Question: at which strain along [001] under uniaxial stress does the transverse strain of CoNi2PtSi4 (Pm) reach −0.4 %, within 0.1 %? Calculations with SevenNet-l3i5 in SevenNet answer it. We can run at -2, -1, +1 and +2 % only.

Starting at −1 % gives 0.4 %. The current result is too high. This points to +1 %, because a crystal that is stretched in one direction usually shrinks across it, and the run at +1 % gives −0.4 %. This is within tolerance of the target, so the search ends.